Formation energy across crystals that contain silicon: search for a target value

We search 12 crystals that contain silicon for a formation energy of -0.47 eV/atom, within 0.03 eV/atom, running MACE-MPA-0 in MACE on a single candidate at each step.

The table below collects the volume per atom of the candidates from earlier calculations.

| candidate | volume per atom (Å³) |
|---|---|
| HfSiSn2O8 (P-1) | 10.42 |
| SrSi2 (P6/mmm) | 22.96 |
| CeFeSi (P4/nmm) | 18.01 |
| HfNi2Si2 (I4/mmm) | 13.64 |
| NiIrSi (Amm2) | 12.87 |
| CePt2Si2 (P4/nmm) | 17.90 |
| MgSiSeC (R3m) | 18.81 |
| Co2Ni2RuSi10 (Imm2) | 13.57 |
| Ba3Al2Si2 (Immm) | 31.34 |
| Zr2SiC (Pmmn) | 16.02 |
| PdRu3Si4 (Amm2) | 13.50 |
| PdPt3Si4 (Pm) | 15.08 |

The search draws on earlier results for crystals that contain silicon, which show that a larger volume per atom mostly comes with a higher formation energy.

1. The search begins with Co2Ni2RuSi10. Its formation energy comes out at -0.42 eV/atom.
2. This is too high, so the next candidate has a smaller volume per atom: NiIrSi, at 12.87 Å³. It gives -0.47 eV/atom.

This meets the target of -0.47 eV/atom, and the search stops after two runs.